**Search for a given ionisation energy among sheets that contain indium**

Which of 8 sheets that contain indium has an ionisation energy of 6.29 eV, within a tolerance of 0.05 eV? To answer this, the ionisation energy is computed for each candidate in turn with PBE in GPAW. Previous calculations have established the mean nearest-neighbour distance of each candidate, and these values are summarized in the table.

```
candidate	mean nearest-neighbour distance (Å)
GaIn2S3	2.469
GaInSeS	2.531
NbInS4	2.497
In8TeSe4S3	2.633
In2Se3	2.734
InCl	2.852
InI	3.239
InBr	3.023
```

For sheets that contain indium, the ionisation energy has been found in most cases to decrease as the mean nearest-neighbour distance increases, which informs the selection of the next candidate. The first calculation concerns InI and yields an ionisation energy of 4.88 eV. As the result is too low, GaInSeS is chosen next, its mean nearest-neighbour distance of 2.531 Å being smaller. It produces 5.81 eV. Because this value is below the target, the next calculation concerns GaIn2S3, whose mean nearest-neighbour distance is smaller, at 2.469 Å. It returns 6.31 eV. The result matches the target of 6.29 eV, so this crystal is the one sought, found after three runs.